Calculations with LDA in GPAW search 11 crystals that contain mercury for a band gap of 0.57 eV, within 0.04 eV, one candidate at a time. The structures we use had previously been relaxed with a different method, r2SCAN. The table below lists the mean atomic mass of each candidate, which is already known.

| candidate | structure | mean atomic mass (u) |
|---|---|---|
| Hg4TeSe2S | P4/mmm | 140 |
| Zn3Hg3Te5S | P3m1 | 122 |
| Hg2SiH2O5 | Imm2 | 51 |
| GaIn3Hg2Se8 | C2 | 103 |
| NaSrInHg | P4/nmm | 107 |
| Mg2ZnHgTeS3 | Cm | 67 |
| CdHgPbTe2Se | Cm | 142 |
| HgPbTeSe | Pmm2 | 154 |
| MgZn2Hg2S5 | Imm2 | 72 |
| Hg5PbSe3S3 | Cm | 129 |
| Al2Hg3S6 | R3 | 77 |

Among crystals that contain mercury, a higher mean atomic mass mostly goes with a smaller band gap, as earlier results show. The search uses this to pick candidates.

A calculation for NaSrInHg, the first candidate, yields 0.00 eV.

That is too low, so the next candidate has a lower mean atomic mass: Mg2ZnHgTeS3, at 67 u. It gives 1.14 eV.

From the last two results, a linear estimate places the target at a mean atomic mass of about 87 u. We choose Al2Hg3S6, whose mean atomic mass of 77 u is nearest, and obtain 1.01 eV.

A straight line through the last two results puts the target at a mean atomic mass of about 111 u. Of the candidates left, GaIn3Hg2Se8 comes nearest with 103 u, and it gives 0.56 eV.

This matches the target of 0.57 eV, and the search stops after four runs.